At which biaxial strain in the (0001) plane does the maximum zone-centre phonon frequency without LO shift of Sr2SiCO6 (R32) reach 1335 cm⁻¹, within 1 cm⁻¹? To answer this I ran calculations with PBE in CP2K 2026.2. As it stands, we can compute results at 0, +1, +2 and +3 % and at no other settings.

At +3 %, the first calculation gave 1329 cm⁻¹. +2 % was tried next, because the first run, made at the end of the range of settings, gave a value that was too low and left candidates on one side only. It gave 1335 cm⁻¹. With this result the target is met within the tolerance, after two runs.